The aim of this numerical experiment is to find the pressure at which the volume per atom of Cs2TiCl6 (Fm-3m) reaches 27.330 Å³, within 0.300 Å³, using PET-OMat-S+D3(BJ) calculations in UPET. Runs are available at 0, 1.5, 3, 4.5 and 6 GPa and at no other setting.

Starting at 0 GPa, we obtain 30.034 Å³. As the current result is too high and pressure lowers the volume per atom, the search continues on the side this indicates, with 3 GPa. That run gives 25.903 Å³.

Drawing a straight line through the two most recent results, we estimate that the target is reached near 2.0 GPa. We therefore run at 1.5 GPa, the closest available setting, and obtain 27.468 Å³. At 1.5 GPa the result of 27.468 Å³ satisfies the target of 27.330 Å³, and no further runs are needed. In total, three runs were made.